## Pressure as a control on the density of NbO (Pm-3m)

Which pressure gives NbO (Pm-3m) a density of 7.69 g/cm³, within 0.01 g/cm³, is the question here, and calculations with LDA in GPAW settle it. We restrict the runs to 0, 1.5, 3 and 6 GPa, and no intermediate settings are computed.

Starting at 0 GPa, we find 7.61 g/cm³.
The search now has a value that is too low. Because pressure raises the density, it turns to 1.5 GPa, and this run produces 7.65 g/cm³.
A linear estimate places the target at about 3.0 GPa. Taking the nearest available setting, 3 GPa, we obtain 7.69 g/cm³.
This is within the tolerance of the target value, so the search ends.